Candidates among crystals with the cubic perovskite structure for a required band gap

For 13 crystals with the cubic perovskite structure, the band gap is computed one by one with TPSS using VASP, until a value of 2.4 eV within 0.1 eV is found.

Earlier calculations have given the formation energy for every candidate. These values are collected below.

| candidate | formation energy (eV/atom) |
|---|---|
| PbTiO3 | -2.3746 |
| RbPbBr3 | -1.3522 |
| PbZrO3 | -2.5020 |
| CsSrI3 | -1.7948 |
| KPbF3 | -2.4250 |
| CsSnI3 | -1.0633 |
| KHgF3 | -1.9250 |
| RbSnBr3 | -1.2921 |
| RbGeBr3 | -1.1694 |
| NbPbO3 | -2.0465 |
| RbHgBr3 | -1.0362 |
| HfPbO3 | -2.5983 |
| KGeI3 | -0.8675 |

The choice is guided by earlier results for crystals with the cubic perovskite structure, in which the band gap is mostly smaller where the formation energy is higher. The search is begun with RbSnBr3, for which 0.7 eV is obtained. The value falls short of the target. Next, NbPbO3 is chosen for its lower formation energy (-2.0465 eV/atom), and 0.0 eV is obtained. With NbPbO3, the distance to the target increases, so the formation energy cannot be the only relevant quantity. The search is carried on. Since the result is too low, a lower formation energy is required. The candidate HfPbO3 (-2.5983 eV/atom) gives 2.5 eV. The target, 2.4 eV, is met by this crystal, which is therefore the one sought.